Target: a lattice parameter a of 6.704 Å for In2Ge2O7 (C2/m), give or take 0.010 Å. The setting to find is the share of Ge replaced by Si. Calculations are done with MACE-MPA-0+D3(BJ) in MACE. The available settings are 0, 10, 16.67 and 25 %. There are no runs at any other setting.

At 25 %, the result is 6.674 Å.

Too low at an extreme setting means the search can only move one way. The next run uses 10 % and returns 6.679 Å.

Right direction, too short a step. So we go on to 0 %, which gives 6.727 Å.

The search ends without a match. The target of 6.704 Å falls between the results for 0 % and 10 %, which are neighbours, but both miss the tolerance. 0 % comes closest with 6.727 Å. Interpolating linearly gives about 4.8 % for the target.